**Exercise: setting the volume per atom of TaCo2 (cubic Laves) by changing the strain along [001] under uniaxial stress**

Here the task is to tune the strain along [001] under uniaxial stress until the volume per atom of TaCo2 (cubic Laves) is 12.831 Å³, within 0.009 Å³. The runs are done with PBE in GPAW. Keep in mind that runs exist for 0, +1.2, +2.4 and +3.6 % only.

At +3.6 %, the first calculation gives 12.897 Å³. So far the value is too high. Since stretching a crystal usually gives it more volume, the next run uses +1.2 %, which gives 12.775 Å³. Fitting a straight line through the last two runs gives about +2.3 % for the target. The next run is therefore at +2.4 %, the nearest available setting, and gives 12.836 Å³. That is close enough to the target of 12.831 Å³, and we stop after three runs.